## Locating the biaxial strain in the (0001) plane at which Al6Sb3As2P (P3m1) attains a given mean nearest-neighbour distance

At which biaxial strain in the (0001) plane does the mean nearest-neighbour distance of Al6Sb3As2P (P3m1) come to 2.525 Å, to within 0.001 Å? This question is addressed through PBEsol calculations carried out in the unnamed plane-wave code. The runs are restricted to 0, +0.75, +1.5 and +2.25 %, and no other settings are available.

The initial run was made at 0 % and produced 2.509 Å. Because stretching a crystal usually moves its atoms apart, a value that is too low indicates which side of the range to pursue. The run at +0.75 % was chosen on that basis and yields 2.514 Å. On a straight-line estimate through the last two results, the target lies at about +2.40 %. The next run was therefore made at +2.25 %, the nearest possible setting, and gave 2.525 Å. With 2.525 Å at +2.25 %, the target has been met, after three runs.

The table below gives the complete record of runs, arranged in the order in which they were made.

| strain (%) | mean nearest-neighbour distance (Å) |
|---|---|
| 0 | 2.509 |
| 0.75 | 2.514 |
| 2.25 | 2.525 |